**Search over strain along [001] under uniaxial stress for the target effective hole mass of LaLuAl2O6 (I-42m)**

This memo records a search for the strain along [001] under uniaxial stress at which LaLuAl2O6 (I-42m) has an effective hole mass of 0.96 mₑ, within 0.01 mₑ, using PBE in Quantum ESPRESSO. Only the settings 0, +1.2, +2.4 and +3.6 % can be run.

The first run, at 0 %, gives 1.05 mₑ. First run at an extreme setting: value too high. Remaining settings are all on one side. Next run: +1.2 %, result 1.00 mₑ.

Drawing a straight line through the last two points puts the target near +2.2 %. The run at +2.4 %, the closest available setting, gives 0.96 mₑ. This satisfies the tolerance, so no further runs are needed. Total: three runs.

For reference, the runs described above are tabulated here in chronological order.

```
strain (%)	hole mass (mₑ)
0	1.05
1.2	1.00
2.4	0.96
```